Crystals that contain tungsten selected by formation energy

Which of 12 crystals that contain tungsten has a formation energy of -0.9397 eV/atom, to within 0.0300 eV/atom? The formation energy is obtained candidate by candidate from rVV10 calculations in VASP 6.6.1. The table below lists the mean nearest-neighbour distance of each candidate, taken from earlier calculations.

| candidate | mean nearest-neighbour distance (Å) |
|---|---|
| WSe2 (P6_3mc) | 2.58 |
| NbWTe2S2 (P3m1) | 2.59 |
| TaW7 (P-4m2) | 2.64 |
| WSnSe4 (P3m1) | 2.68 |
| Ti3WTe8 (P-6m2) | 2.81 |
| WSnSeS3 (P3m1) | 2.56 |
| WMoS4 (P-6m2) | 2.44 |
| WTeSe (P-3m1) | 2.65 |
| ZrNb2WN4 (P3m1) | 2.22 |
| TiWTe2S2 (P-6m2) | 2.64 |
| WMoSe4 (Pmma) | 2.58 |
| WMoTe3S (C2/m) | 2.60 |

In earlier work on crystals that contain tungsten, crystals with a larger mean nearest-neighbour distance were mostly found to have a higher formation energy. The search uses this tendency to select candidates.

Calculated first, WSnSeS3 has a formation energy of -0.3682 eV/atom. The value lies above the target. The search therefore moves to ZrNb2WN4, with a smaller mean nearest-neighbour distance of 2.22 Å, and obtains -0.9537 eV/atom. With its result inside the tolerance, this crystal is the one sought, and no further candidates are examined.